Which of the 13 crystals that contain germanium has a minimum direct gap within 0.100 eV of 1.636 eV? I calculated the candidates in turn with r2SCAN+D3(BJ), using the unnamed code. The candidates and their known mean atomic masses are as follows.

| candidate | structure | mean atomic mass (u) |
|---|---|---|
| Zn2SiGeSb4 | I-4 | 89.8 |
| GeS2 | P4_2/nmc | 45.6 |
| GeAsSe | Pnna | 75.5 |
| SiGeO4 | I4_1/a | 27.5 |
| Ge3N4 | P31c | 39.1 |
| Zn2SiGeP4 | I-4 | 44.4 |
| GeF4 | C2/c | 29.7 |
| MgGeO3 | R-3 | 29.0 |
| InAgGeSe4 | I-4 | 87.3 |
| SiGeSnN4 | P2_1/m | 39.4 |
| GeSe2 | C222_1 | 76.9 |
| ZnGeO3 | R-3 | 37.2 |
| GeSiC2 | P-6m2 | 31.2 |

Among crystals that contain germanium, a higher mean atomic mass has generally gone together with a smaller minimum direct gap in earlier results. The selection here is guided accordingly.

The first candidate is ZnGeO3, with a calculated minimum direct gap of 3.436 eV.

Since the result is above the target, I chose a crystal with a higher mean atomic mass, namely GeAsSe (75.5 u), which gave 1.968 eV.

Draw a straight line through the last two points. It reaches the target at a mean atomic mass of roughly 84.2 u. InAgGeSe4, at 87.3 u, is the closest match left. It gives 1.395 eV.

A linear estimate from the last two results points to a mean atomic mass near 82.3 u. The closest remaining candidate is GeSe2, at 76.9 u, which gives 1.605 eV.

This is the crystal in question, and the search ends after four runs.